Among 11 crystals of space group P-3m1, one with a mean nearest-neighbour distance of 2.247 Å, within 0.040 Å, is sought. Candidates are calculated one at a time with SevenNet-0 in SevenNet. Already available for each candidate is its mean atomic mass, as follows.

```
candidate   mean atomic mass (u)
NbAl4C4                     27.7
Zr2MoN3                     53.4
ScAlCu2O4                   32.9
AlGaCu2Se4                  67.5
YbMg2Bi2                   127.9
Nb2SnO6                     44.5
Ru3Mo2                      99.0
Zr2VCN2                     45.6
VCrMo2N4                    43.9
SrCd2Sb2                   111.2
CuPdSn2                    101.8
```

Within crystals of space group P-3m1, mean atomic mass and mean nearest-neighbour distance mostly rise together in earlier results, with a higher mean atomic mass giving a larger mean nearest-neighbour distance. This guides which candidate comes next. First up is AlGaCu2Se4, with a result of 2.371 Å. Too high, so the search moves to a lower mean atomic mass. Zr2MoN3, at 53.4 u, gives 2.244 Å. This crystal is the one that was looked for, so the search ends here.